## Finding a crystal with a given minimum direct gap among crystals of three elements

We look for a crystal among 10 crystals of three elements whose minimum direct gap is 1.9 eV, to within 0.2 eV. Candidates are calculated one by one with HSEsol+SOC in the unnamed plane-wave code. The atomic positions and cell shapes were taken from a prior relaxation with r2SCAN.

The mean atomic mass of each candidate is already known and is listed below.

| candidate | structure | mean atomic mass (u) |
|---|---|---|
| Zn5Te2Se3 | R3m | 82 |
| ScBN2 | R3m | 21 |
| Al5Sb4As | R3m | 70 |
| Ca4TeSe3 | Pm-3m | 66 |
| Mg4TeSe3 | Pm-3m | 58 |
| BaZrO3 | cubic perovskite | 55 |
| BaZrSe3 | cubic perovskite | 93 |
| Cd5Te2Se3 | R3m | 105 |
| AlBN2 | R3m | 16 |
| Si5SnN8 | Pm | 27 |

Among crystals of three elements, a higher mean atomic mass has mostly gone with a smaller minimum direct gap in earlier results. We use this to pick the next candidate. We start with BaZrO3. Its minimum direct gap is 4.8 eV. Since the result exceeds the target, the next choice is Cd5Te2Se3, whose mean atomic mass of 105 u is higher. It yields 0.6 eV. A straight line through the last two results puts the target at a mean atomic mass of about 90 u. Of the remaining candidates, BaZrSe3 comes nearest (93 u), and it gives 0.9 eV. From a linear estimate based on the last two results, the target should lie at a mean atomic mass of roughly 53 u. We take Mg4TeSe3, whose mean atomic mass of 58 u is nearest, and get 1.8 eV. So this is the crystal that was looked for, and no further candidates need to be checked.